To find which of 13 crystals that contain tin has a formation energy of -2.197 eV/atom within 0.100 eV/atom, we run MACE-MPA-0+D3(BJ) calculations in MACE, one candidate at a time. Each candidate's volume per atom has been calculated before, and the values are gathered here.

| candidate | structure | volume per atom (Å³) |
|---|---|---|
| Al2SnO5 | Pnma | 11.84 |
| ZrSn2S6 | P-3m1 | 21.94 |
| HfPtSnS6 | Cm | 20.69 |
| Ba3Ti2SnO9 | Pmm2 | 13.48 |
| SiGeSn2O8 | Pmmm | 10.49 |
| CaHfSnPbO6 | F-43m | 13.65 |
| ZnSnN2 | R3m | 13.77 |
| SnSeS | P3m1 | 23.99 |
| ZrGeSn2O8 | I-4 | 11.09 |
| KYSn2O6 | I-42m | 12.99 |
| GeSnSb4Te8 | Cm | 30.97 |
| TiSn4S10 | P-3m1 | 21.47 |
| PtSn2S6 | C2/m | 21.04 |

Earlier work on crystals that contain tin suggests a helpful rule for them: where the volume per atom is larger, the formation energy is mostly higher as well. This guides the choice. Our first calculation, for PtSn2S6, yields -0.524 eV/atom. Too high, so a smaller volume per atom is called for. The next choice is ZrGeSn2O8, at 11.09 Å³, and it yields -2.250 eV/atom. So this crystal is the one sought, found in two runs.